### Crystals of the Cu3Au type: a search by Fermi velocity

Task: among 10 crystals of the Cu3Au type, find one with a Fermi velocity of 2.799 ×10⁵ m/s, within 0.200 ×10⁵ m/s. Each candidate is calculated in turn with rev-vdW-DF2 in VASP 6.6.1.

The volume per atom of every candidate is known from earlier calculations. Here they are.

```
candidate  volume per atom (Å³)
LuGa3                     18.27
MnPt3                     14.87
TiZn3                     14.78
FePt3                     14.68
NiPd3                     13.99
MgGa3                     18.43
PtRu3                     13.94
MnCo3                     10.33
FeCo3                     10.82
NiPt3                     14.33
```

The rule for crystals of the Cu3Au type is simple. A larger volume per atom mostly comes with a higher Fermi velocity. So volume per atom guides the search.

We begin with LuGa3 and get 8.022 ×10⁵ m/s.

The result is above the target. We pick a crystal with a smaller volume per atom. This is PtRu3, at 13.94 Å³. It gives 5.722 ×10⁵ m/s.

The value is too high. A smaller volume per atom should help, so we try FeCo3 (10.82 Å³). It gives 3.108 ×10⁵ m/s.

Linear estimate for the volume per atom: about 10.45 Å³. Nearest remaining candidate: MnCo3, with 10.33 Å³. Result: 2.688 ×10⁵ m/s.

This crystal fits. The search stops here.